# Screening crystals that contain fluorine for a prescribed band gap

Which of 9 crystals that contain fluorine has a band gap of 10.8 eV, within 0.2 eV? Candidates are calculated one at a time with G0W0@PBEsol in VASP. All crystal structures had previously been relaxed using PBEsol.

The mean atomic mass is available for all candidates and appears in the following table.

| candidate | structure | mean atomic mass (u) |
|---|---|---|
| KF | rock salt | 29.0 |
| NaF | rock salt | 21.0 |
| RbF | rock salt | 52.2 |
| LiAsF6 | R-3 | 24.5 |
| CsRbClF | P4/mmm | 68.2 |
| CsHgF3 | cubic perovskite | 78.1 |
| CsF | rock salt | 76.0 |
| CsKPtF6 | F-43m | 53.5 |
| LiF | rock salt | 13.0 |

Among crystals that contain fluorine, a higher mean atomic mass mostly goes with a smaller band gap. This is known from earlier results. We use it to choose the next candidate.

For KF, the first candidate, the band gap is 9.9 eV. Too low a result calls for a lower mean atomic mass. The candidate NaF, at 21.0 u, gives 10.8 eV. The crystal therefore meets the target. No further candidates were examined.